# Searching crystals of space group P2_1 that contain silicon for a target formation energy

We look for a crystal with a formation energy of −0.5275 eV/atom, give or take 0.0100 eV/atom, among 12 crystals of space group P2_1 that contain silicon. Each candidate is calculated in turn with PBEsol in VASP 6.6.1.

Earlier calculations provide the volume per atom of every candidate, as summarized in the following table.

```
candidate  volume per atom (Å³)
Cd2SiGeN4                 12.44
VCrSi2                    12.33
NiPtSiGe                  13.82
CrFeSi2                   11.25
FeMoSi2                   12.58
Pt2SiGe                   15.46
Pd4Si3Ge                  14.86
FePtSi2                   12.32
Pd2SiGe                   14.92
CoRuSi2                   11.87
NbMnSi2                   13.61
SiGeSn2O8                 10.34
```

Earlier results suggest a useful rule for crystals of space group P2_1 that contain silicon: those with a larger volume per atom mostly have a higher formation energy. The search followed this rule. We start with NiPtSiGe, which gives −0.3746 eV/atom. Since the value is too high, the next choice is NbMnSi2, with a smaller volume per atom of 13.61 Å³. Its result is −0.4193 eV/atom. To bring the value down, we take FeMoSi2, which has a smaller volume per atom (12.58 Å³). This gives −0.4389 eV/atom. Too high, so we move to a smaller volume per atom. The candidate FePtSi2 has 12.32 Å³ and gives −0.5412 eV/atom. Too low, so we move to a larger volume per atom. The candidate VCrSi2 has 12.33 Å³ and gives −0.4459 eV/atom. It is worth recording how this search ended. The runs completed so far, read alongside the search rule, indicate that the crystal we are looking for should have a volume per atom between 12.32 Å³ and 12.33 Å³. None of the remaining candidates lies in that window, so the search closes without a result. Of the crystals computed, FePtSi2 came closest, with −0.5412 eV/atom.